### Screening crystals that contain tin for a given Debye temperature

This section asks which of 14 crystals that contain tin reaches a Debye temperature of 547.63 K, to within 20.00 K. Candidates are calculated one by one with r2SCAN in the unnamed code. The candidates and their known mean atomic masses are listed below.

```
candidate                  mean atomic mass (u)
Cu2ZnSnS4 (I-42m)                            55
Ba2TiSnO6 (Fm-3m)                            54
ZnAg2SnS4 (I-42m)                            66
Ge3Sn3N8 (Imm2)                              49
Si3Sn3N8 (Imm2)                              39
SiGe2Sn3N8 (Cm)                              46
PtSn (NiAs type)                            157
Si2GeSn3N8 (Cm)                              43
Si4SnC5 (P3m1)                               29
CeSnO4 (R-3m)                                54
BaSnO3 (cubic perovskite)                    61
AuSn (NiAs type)                            158
ZnCuAgSnS4 (I-4)                             60
InAu2Sn (P-6m2)                             157
```

The choice of candidates rests on earlier results for crystals that contain tin. In these, the Debye temperature is mostly lower where the mean atomic mass is higher.

Beginning with Si3Sn3N8, the calculated Debye temperature is 662.93 K.

The result is above the target. The next candidate, BaSnO3, has a higher mean atomic mass of 61 u and gives 517.06 K.

Line through the last two results: mean atomic mass ≈ 56 u. Nearest candidate left is Cu2ZnSnS4 at 55 u. It gives 324.17 K.

The rule of thumb fails for Cu2ZnSnS4, whose result moved away from the target. The mean atomic mass does not determine everything. A result that is too low calls for a lower mean atomic mass. The candidate Si2GeSn3N8 has 43 u. It yields 645.32 K.

A straight line through the last two points indicates a mean atomic mass of about 47 u, and SiGe2Sn3N8, whose mean atomic mass of 46 u is the nearest among the rest, returns 648.02 K.

The result for SiGe2Sn3N8 moved away from the target, against the rule of thumb. The mean atomic mass is therefore not all that counts. Since the result is too high, Ba2TiSnO6 is chosen next for its higher mean atomic mass of 54 u. It yields 559.56 K.

The result meets the target of 547.63 K within the tolerance. This crystal is the one sought, and the search ends after six runs.